The question addressed was at what biaxial strain in the (001) plane the volume per atom of RbNaH2O2 (Pm) would be 17.58 Å³, with a tolerance of 0.04 Å³. It was answered by a series of PBE calculations in SIESTA. Runs were possible only at the following settings: 0, +1, +2 and +3 %.

The initial setting was 0 %, for which 17.05 Å³ was obtained. The current value was too low, and because stretching a crystal usually gives it more volume, the search turned to the side this implied. At +2 % the result was 17.56 Å³. The value was within the tolerance, so the search concluded after two runs.